Calculations in VASP with PBEsol are used here. They should find the strain along [100] under uniaxial stress at which Hf5TiN6 (P4/mmm) reaches a density of 12.771 g/cm³, within 0.010 g/cm³. For this search, the available settings are -2, -1, 0, +1 and +2 %. Values in between cannot be calculated.

First try: +2 %. This gives 12.717 g/cm³.

Here the result is too low. It is known that stretching a crystal usually lowers its density. Following this, we try 0 %. It yields 12.826 g/cm³.

By a straight line through the last two points, the target lies at about +1.0 %. The run at +1 %, the nearest setting, gives 12.772 g/cm³.

It meets the tolerance. In total the search took three runs.